A value of the biaxial strain in the (100) plane is looked for at which the in-plane stress of Ba3Ti2SnO9 (P4/mmm) lies within 0.300 GPa of -1.585 GPa. The calculations are done in the chgnet package with CHGNet 0.3.0. For this question, the settings at which runs can be carried out are -1, -0.5, +0.5 and +1 %, and no others.

The search is started at +1 %, where 2.516 GPa is obtained. A value that is too high has been obtained. As more stretching needs more tensile stress, the next run is made at -0.5 %. This run yields -1.498 GPa. With -1.498 GPa at -0.5 %, the target of -1.585 GPa is met, after two runs in total.